# Selection among indium vacancies in crystals that contain phosphorus of a crystal with a prescribed defect formation energy

The following question is considered: which of 11 indium vacancies in crystals that contain phosphorus has a defect formation energy of 2.62 eV, within 0.04 eV? The defect formation energy is obtained with MACE-MPA-0 in MACE, one candidate after another.

From earlier calculations, the outward shift of the neighbours is known for each of the candidates. The table below gives these values.

\begin{tabular}{lrrr}
\hline
candidate & crystal structure & defect & mean outward shift of neighbours (Å) \\
\hline
Ga2In2AsP3 & R3m & In vacancy (next to 1 As and 3 P), cell of 31 atoms & -0.279 \\
GaIn4P5 & R3m & In vacancy (site 2 of 4), cell of 29 atoms & -0.226 \\
Al2GaIn3P6 & P3m1 & In vacancy (site 1 of 3), cell of 35 atoms & -0.303 \\
In7As5P2 & R3m & In vacancy (site 2 of 7), cell of 41 atoms & -0.287 \\
InPS4 & I-4 & In vacancy, cell of 29 atoms & 0.433 \\
GaInP2 & Pm & In vacancy (site 2 of 3), cell of 23 atoms & -0.238 \\
AlGa3In2P6 & Cm & In vacancy (site 1 of 2), cell of 23 atoms & -0.218 \\
Al2InAsP2 & Imm2 & In vacancy, cell of 29 atoms & -0.305 \\
In6SbAsP4 & Pm & In vacancy (site 1 of 6), cell of 23 atoms & -0.165 \\
AlIn2As2P & Imm2 & In vacancy, cell of 29 atoms & -0.309 \\
GaIn5Sb2P4 & C222 & In vacancy (site 1 of 3), cell of 23 atoms & -0.281 \\
\hline
\end{tabular}

Among indium vacancies in crystals that contain phosphorus, earlier results indicate that the defect formation energy is mostly higher where the outward shift of the neighbours is larger. The candidates are selected with this in mind.

The first candidate is the In vacancy in AlIn2As2P, for which a defect formation energy of 2.48 eV is obtained. A crystal with a larger outward shift of the neighbours is needed because the last value is too low. The choice falls on the In vacancy in GaInP2 (outward shift of the neighbours -0.238 Å), which gives 2.66 eV. The result lies within the tolerance of the target, so this is the crystal that was looked for, and the search is concluded after two runs.